Task: find the number of layers at which the electron affinity of WSe2 (P6_3/mmc) reaches 3.730 eV, within 0.010 eV. Each trial is an r2SCAN+rVV10 calculation in VASP. Structures were not relaxed with the method used here but earlier, with rVV10. Runs can only be set up at the following settings: 1, 2, 3 and 4 layers.

A first calculation at 4 layers yields 3.929 eV.

Since the starting setting was an extreme one and its result came out too high, the search can only move in one direction. Trying 2 layers gives 3.796 eV.

The last step went the right way but not far enough, so the next run is at 1 layer. It gives 3.728 eV.

Since this is within the tolerance, no further runs are needed. In total the search took three runs.

To summarise, the next table shows all of these runs in the order they were performed.

| layers | electron affinity (eV) |
|---|---|
| 4 | 3.929 |
| 2 | 3.796 |
| 1 | 3.728 |